## Search over strain along [0001] under uniaxial stress for the mean nearest-neighbour distance of GaCuPCl (R3m)

Calculations with PBE in VASP 6.6.1 were used to find the strain along [0001] under uniaxial stress at which the mean nearest-neighbour distance of GaCuPCl (R3m) came to 2.3101 Å, to within 0.0010 Å. Runs were available for 0, +1.5, +3 and +4.5 %, and only for these.

The search began at 0 %, which gave 2.3044 Å.

The result up to this point was too low, and stretching a crystal usually moves its atoms apart. The search accordingly moved to +1.5 %, where the value was 2.3107 Å.

The search ended here, since the result was within the tolerance.

An interpolation between the runs placed exactly 2.3101 Å near +1.36 %.